**Finding the strain along [1-100] under uniaxial stress for a set mean nearest-neighbour distance in TiSiC2 (P6_3mc)**

At which strain along [1-100] under uniaxial stress does the mean nearest-neighbour distance of TiSiC2 (P6_3mc) come to 1.9132 Å, within 0.0008 Å? Calculations with PBE in VASP answer this. Runs are possible at -4.5, -3, -1.5 and 0 % only.

At 0 %, the first calculation gives 1.9252 Å. The value so far is too high. Since stretching a crystal usually moves its atoms apart, the search moves to -1.5 %, which gives 1.9192 Å. A straight line through the two latest results meets the target near -3.0 %. The closest available setting is -3 %, which gives 1.9137 Å. The value falls within the tolerance of the target, which ends the search.